**Selection among crystals that contain cerium by net spin moment per atom**

Calculations with LDA in VASP are carried out on 8 crystals that contain cerium, one at a time, to find one with a net spin moment per atom of 0.24 μB, within 0.02 μB. Values of the mean nearest-neighbour distance from earlier calculations are available for each candidate and are shown in the table below.

```
candidate    structure  mean nearest-neighbour distance (Å)
CeRuPO          P4/nmm                                 2.30
CeTe       zinc blende                                 3.03
Ce2SnS5           Pbam                                 2.64
Ce3Sn       Cu3Au type                                 3.27
CaCeCoO4          Aem2                                 1.99
CeTe         CsCl type                                 3.25
CsCeO2          P4/mmm                                 2.42
CeB6             Pm-3m                                 1.81
```

Among crystals that contain cerium, a larger mean nearest-neighbour distance has mostly been found together with a larger net spin moment per atom in earlier results, and the search is directed accordingly.

Starting with CeTe (zinc blende), the result obtained is 0.76 μB. Since the result exceeds the target, the next candidate should have a smaller mean nearest-neighbour distance. CaCeCoO4, at 1.99 Å, is selected and yields 0.00 μB. Fitting a straight line to the last two points gives a mean nearest-neighbour distance of roughly 2.32 Å for the target. Among the candidates left, CeRuPO, with 2.30 Å, is closest. Its result is 0.12 μB. The straight line through the two latest results reaches the target at a mean nearest-neighbour distance near 2.61 Å. Ce2SnS5, whose mean nearest-neighbour distance of 2.64 Å is the closest among those left, gives 0.17 μB. No candidate remains to be evaluated within the expected interval. The results obtained and the selection rule place the mean nearest-neighbour distance of the wanted crystal between 2.64 Å and 3.03 Å, and no untried candidate lies there. The nearest value found was 0.17 μB, for Ce2SnS5.